## AlGaSbP (I2_12_12_1): band gap against shear strain between [100] and [001]

Aim: find the shear strain between [100] and [001] at which AlGaSbP (I2_12_12_1) has a band gap of 0.374 eV (tolerance 0.009 eV). Method: PBE, run in VASP. Calculations are limited to the settings 0, +1.8, +3.6 and +5.4 %.

Began at +1.8 % and got 0.402 eV. Since the value is too high and one run cannot show the trend, a run at +3.6 % follows. It gives 0.359 eV. Search ended without a match. The target (0.374 eV) falls between the results for +1.8 % and +3.6 %, which are adjacent settings, yet both are outside tolerance. +3.6 % comes nearest with 0.359 eV. Linear interpolation puts the target at roughly +3.0 %.